Among 10 crystals that contain sodium, we seek one whose band gap is 3.935 eV within 0.080 eV, calculating candidates one by one with vdW-DF-C09 in SIESTA. All structures had been relaxed beforehand at the PBE level. The following table lists the known mean atomic mass of all candidates.

```
candidate      structure  mean atomic mass (u)
NaLaVO4             I4mm                    40
NaGaTeSe          P4/mmm                    75
Ba2NaReO6          Fm-3m                    58
NaSc3HgAs4         P-43m                    73
Na3TaNb2O9         P-3m1                    39
NaLaTi4Pb2O12      P-42m                    48
NaSc3HgSb3As         R3m                    89
NaNbO3               R-3                    33
NaAg4Sb2            R-3m                   100
NaSc3HgSb4         P-43m                    94
```

The choice is guided by earlier results for crystals that contain sodium, in which the band gap is mostly smaller where the mean atomic mass is higher. The calculation for NaGaTeSe, the first candidate, yields 0.000 eV. The next candidate, NaNbO3, has a lower mean atomic mass, namely 33 u, since the last result was too low. Its value is 3.990 eV. This is the crystal that was sought, and the search ends after two runs.